This search looks for the share of Ca replaced by Bi at which the lattice parameter a of Ca4Te3Se (Pm-3m) hits 6.2544 Å to within 0.0030 Å, using PBEsol as implemented in GPAW. Calculations can be done at 0, 6.25, 12.5 and 25 %, and at no other setting.

We start at 0 % and get 6.2043 Å. Because the first run already used an extreme setting and its value was too low, the search can only move in one direction. We tried 6.25 % next, which gives 6.2186 Å.

A straight line through the last two runs reaches the target at about 21.9 %. The nearest setting we can use is 25 %, and it gives 6.2557 Å. That meets the target: at 25 % the result is 6.2557 Å, after three runs in total.